### Finding the biaxial strain in the (010) plane that gives Ga2O3 (C2/m) a target minimum direct gap

This entry searches for the biaxial strain in the (010) plane at which Ga2O3 (C2/m) has a minimum direct gap of 1.827 eV, within 0.007 eV. All runs use optB88-vdW in SIESTA 5.4.2. The calculations use structures relaxed beforehand with PBE. Runs are available only at 0, +0.5, +1 and +1.5 %.

Starting at 0 % gives 1.925 eV.

The first run sat at an extreme setting and came out too high. That leaves settings on one side only. +0.5 % is next. It gives 1.878 eV.

A straight line through the two latest runs meets the target at about +1.04 %. At +1 %, the nearest setting, the run gives 1.829 eV.

That is close enough to 1.827 eV. Search done after three runs.